The question addressed here is at which share of Ge replaced by Sn the transverse speed of sound of Si5Ge3 (Amm2) reaches 3.93 km/s, within 0.05 km/s, and it is answered by r2SCAN calculations in VASP. Calculations are available only at 0, 33.3, 66.7 and 100 %, so the answer can be given only in terms of these settings.

The first run, at 66.7 %, gives 3.62 km/s.

The result falls short of the target, and because one run gives no indication of direction, a second run at 33.3 % is needed. It returns 3.90 km/s. With this value inside the tolerance, the search is complete, having taken two runs in total.